Transverse strain of LuZn3As2P (P-6m2) as a function of strain along [0001] under uniaxial stress

Using GPAW 26.7.0 with LDA, we search for the strain along [0001] under uniaxial stress that brings the transverse strain of LuZn3As2P (P-6m2) to -0.09 % within 0.01 %. The accessible settings are restricted to -1, -0.5, +0.5 and +1 %.

A first calculation at -1 % yields 0.10 %. With the value too high, the next step follows from physics: a crystal that is stretched in one direction usually shrinks across it. Hence -0.5 %, giving 0.05 %.

A straight line through the last two runs reaches the target at about +0.90 %. The nearest available setting, +1 %, gives -0.10 %. This is within tolerance, and the search ends.